Which of 11 crystals that contain carbon has a density of 14.655 g/cm³, within 0.300 g/cm³? We compute the density one candidate at a time with PBE in VASP 6.6.1. Listed below is the mean atomic mass of each candidate, already known:

```
candidate,mean atomic mass (u)
FeNiC2O6 (R-3),23
Ta2CN (P4/mmm),97
Ti2CO6 (C222),23
Ti4AlInC2 (P-6m2),45
TaV2MoCN3 (P3m1),54
HfTi3As3C (R3m),70
Li4SiCO6 (C2),14
Ta3Nb3P5C (R32),82
Ti2TaC3 (Immm),52
NbV3C4 (Cmmm),37
NbAl5C6 (C2/m),25
```

Earlier results show that, for crystals that contain carbon, the density is mostly higher when the mean atomic mass is higher. This guides which candidate comes next.

We start with FeNiC2O6, which gives 4.075 g/cm³. Since the value is too low, we pick Ta3Nb3P5C with its higher mean atomic mass (82 u) and obtain 7.404 g/cm³. Below the target, hence Ta2CN next, whose mean atomic mass of 97 u is higher. Result: 14.629 g/cm³. That matches 14.655 g/cm³ within tolerance, and this crystal is the one looked for, found after three runs.